## Finding the biaxial strain in the (001) plane that gives CsPbI3 (P4/mbm) its wanted mean nearest-neighbour distance

The task: find the biaxial strain in the (001) plane that gives CsPbI3 (P4/mbm) a mean nearest-neighbour distance of 3.3434 Å, within 0.0030 Å. We use PET-MAD-S 1.6+D3(BJ) in UPET. The available runs use -2, -1, 0, +1 and +2 %, and nothing lies in between.

The first run, at -1 %, gives 3.3139 Å. So far the value is too low. We know that stretching a crystal usually moves its atoms apart. This points to 0 % as the next setting, and it yields 3.3276 Å. A linear estimate from the last two runs puts the target near +1.2 %. We run the nearest available setting, +1 %, and obtain 3.3419 Å. With this value inside the tolerance, no further run is needed.